**A search among crystals that contain aluminium for a given effective hole mass**

The question here is which of 11 crystals that contain aluminium has an effective hole mass of 0.45 mₑ, within 0.05 mₑ, where the effective hole mass is calculated with WC in SIESTA 5.4.2 one candidate at a time. Structure relaxation was done separately with PBEsol before the calculations shown here.

We start from the band gap of each candidate, which earlier calculations provide, as shown in the following table.

| candidate | band gap (eV) |
|---|---|
| Y2ScAlO6 (P-6m2) | 3.1 |
| Al2Ga3Sb3As2 (Imm2) | 0.3 |
| AlP (zinc blende) | 1.4 |
| Al3As2P (P3m1) | 1.3 |
| AlInP2 (P3m1) | 1.4 |
| Al4As3P (P-43m) | 1.2 |
| YAlS3 (Imma) | 1.1 |
| AlInO3 (R3c) | 2.4 |
| AlAs (zinc blende) | 1.4 |
| Al2In2S5O (C2) | 0.7 |
| LaScAl2O6 (I-42m) | 3.1 |

Since earlier results for crystals that contain aluminium show that those with a larger band gap mostly have a larger effective hole mass, we let the band gap guide which candidate comes next.

For Y2ScAlO6, the first candidate, the calculation yields 1.40 mₑ.

The target lies below this value. The next crystal should have a smaller band gap, and AlInO3, at 2.4 eV, is chosen. Its result is 2.81 mₑ.

For AlInO3 the result went away from the target despite its band gap, a reminder that the rule of thumb is only rough. The search continues. Because the result is too high, we choose Al2Ga3Sb3As2 next, whose band gap of 0.3 eV is smaller. Its value is 0.08 mₑ.

A linear estimate based on the last two results points to a band gap of about 0.6 eV. Among the candidates still open, Al2In2S5O (0.7 eV) is nearest, giving 0.48 mₑ.

Since the result agrees with the target value, 0.45 mₑ, within the tolerance, this is the crystal we wanted.